Among 11 crystals that contain nitrogen, the question is which has an elastic constant C11 of 146 GPa, within 10 GPa. To answer it, candidates are calculated in turn with PET-OMAD-S in UPET 0.3.1. The table below lists the formation energy of each candidate, taken from earlier calculations.

| candidate | structure | formation energy (eV/atom) |
|---|---|---|
| GaInB2N4 | I-4 | -0.5546 |
| Hf3Si3N8 | P-6 | -1.2689 |
| Ga3In2As4N | R3m | -0.0604 |
| Zr5CN4 | R-3m | -1.7913 |
| Y2Sc2GaN5 | I4/mmm | -1.5415 |
| In4PN3 | P-43m | 0.0597 |
| Si3Ge3N8 | P3 | -0.7249 |
| In5As3N2 | R3m | 0.0934 |
| Zr2HfCN2 | P3m1 | -1.6808 |
| YSc2N3 | P-3m1 | -1.9823 |
| Ga2In3AsN6 | P3m1 | -0.0006 |

Earlier data on crystals that contain nitrogen show a tendency that helps here. Those with a higher formation energy mostly have a lower elastic constant C11, and the next candidate is chosen accordingly. The first candidate is YSc2N3, with an elastic constant C11 of 379 GPa. The value is too high. A higher formation energy should help, so GaInB2N4 (-0.5546 eV/atom) is next. Its result is 422 GPa. The result for GaInB2N4 moved away from the target, against the rule of thumb, so the formation energy is not all that counts. The search continues. Since the result lies above the target, we turn to a crystal with a higher formation energy. This is In5As3N2, at 0.0934 eV/atom, and it gives 104 GPa. A linear estimate from the last two results places the target near a formation energy of 0.0078 eV/atom. The closest remaining candidate is Ga2In3AsN6, at -0.0006 eV/atom. It gives 200 GPa. Since the result lies above the target, we turn to a crystal with a higher formation energy. This is In4PN3, at 0.0597 eV/atom, and it gives 141 GPa. The search ends with this crystal, after five runs.